### Si5GeC4 (I-4): choosing the biaxial strain in the (001) plane to obtain a given minimum direct gap

Calculations with Quantum ESPRESSO 7.5, using PBE, are employed to determine the biaxial strain in the (001) plane at which the minimum direct gap of Si5GeC4 (I-4) equals 0.925 eV to within 0.010 eV. Calculations are, however, available only at -1, -0.5, 0, +0.5 and +1 %, so the answer must be drawn from these settings alone.

A first calculation at 0 % produces 1.056 eV.

This is too high, and a single run does not show in which direction to proceed, so a second run is made at +1 %. It gives 1.180 eV.

A straight line through the last two runs reaches the target at about −1.06 %. The nearest available setting is −1 %, which gives 0.929 eV.

With the target met to within the tolerance, nothing further is required.